Tuning the uniaxial stress of Pd5B (I4/mmm) by strain along [110] under uniaxial stress

Using VASP 6.6.1 with PBE, I looked for the strain along [110] under uniaxial stress at which the uniaxial stress of Pd5B (I4/mmm) came to -4.017 GPa, allowing a deviation of 0.400 GPa. The set of settings open to calculation was -2.4, -1.2, +1.2 and +2.4 %, and nothing else.

The starting point was +1.2 %, and the run there gave 1.973 GPa. With the result too high, I used the fact that more stretching needs more tensile stress to pick the side of the next step. -2.4 % gave -4.121 GPa. That matched the target of -4.017 GPa within the tolerance, so I stopped.